Among 10 crystals that contain magnesium, the one with a band gap of 6.23 eV, within 0.10 eV, is sought. The band gap is calculated for one candidate at a time, with PBE0 in VASP 6.6.1. For the structures, an earlier relaxation with PBEsol was used. The candidates are listed below, with their known mean atomic mass.

| candidate | structure | mean atomic mass (u) |
|---|---|---|
| Mg4GeBr4 | P-43m | 54.39 |
| MgZn2Cd2HgO6 | Cm | 56.37 |
| MgHg4Te5 | I-4m2 | 146.47 |
| MgZn2CdSe2S2 | Cm | 61.19 |
| Mg3ZnO4 | Pm-3m | 25.29 |
| MgTiO3 | R3m | 24.03 |
| MgSiN2 | Pna2_1 | 20.10 |
| CaMgAsI | Pmm2 | 66.55 |
| Mg3ZnO4 | P3m1 | 25.29 |
| Mg3Cd3P4 | P-42m | 53.40 |

Earlier results for crystals that contain magnesium show that those with a higher mean atomic mass mostly have a smaller band gap. This is used to guide the choice.

For Mg3Cd3P4, taken first, a band gap of 1.94 eV is found. The value is too low. The next candidate, MgSiN2, has a lower mean atomic mass (20.10 u). For it, 6.27 eV is obtained. This crystal is accordingly the one looked for, and no further crystals are examined.